We screen 14 crystals of three elements for a Debye temperature of 192 K, within 20 K, calculating one candidate after another with PET-OMat-S+D3(BJ) in UPET.

The candidates, with their known mean atomic mass:

```
candidate  structure  mean atomic mass (u)
Sc4InN5         I4/m                  36.5
Ga5CuS8        P-42m                  47.8
Rb2SnBr6       Fm-3m                  85.5
In3AsP2         Pmm2                  80.2
Ge3Sn3N8          R3                  49.0
BiSb3Te6          Pm                 134.0
Sc5GaN6        P-6m2                  31.5
Zn2TeSe        I-42d                  84.3
Ba2PI           R-3m                 108.1
NbGaC2        P6_3mc                  46.7
SnSO           P2_13                  55.6
ZnHg2Se3       I-4m2                 117.2
LaInSe3         Pnma                  98.1
Ga4In3As7        R3m                  82.0
```

For crystals of three elements, earlier results show that a higher mean atomic mass mostly goes with a lower Debye temperature, and the choice of candidates follows this.

We start with Zn2TeSe, which gives 236 K. Since the value exceeds the target, LaInSe3 follows, with a higher mean atomic mass (98.1 u) and a result of 200 K. This is within tolerance of the target, 192 K, so this crystal is the one sought. The search took two runs.